This workflow searches for the strain along [111] under uniaxial stress that brings the mean nearest-neighbour distance of Be4GaRe (F-43m) to 2.2079 Å (tolerance 0.0007 Å). Each run is a SevenNet-l3i5 calculation in SevenNet 0.13.0. Runs are possible at 0, +1, +2 and +3 % and at no other setting.

At 0 %, the initial run yields 2.2380 Å. The first run used a setting at the end of the available range, and its result was too high. Only settings on one side therefore remain, and the next to try is +1 %, which gives 2.2104 Å. Still short of the target, although the direction was correct. A run further on, at +3 %, returns 2.2061 Å. A straight line through the last two runs reaches the target at about +2.2 %. The nearest available setting is +2 %, which gives 2.2078 Å. With this value inside the tolerance, the workflow finishes.

The following table records each of the runs in turn, from first to last.

```
strain (%)  mean nearest-neighbour distance (Å)
0                                        2.2380
1                                        2.2104
3                                        2.2061
2                                        2.2078
```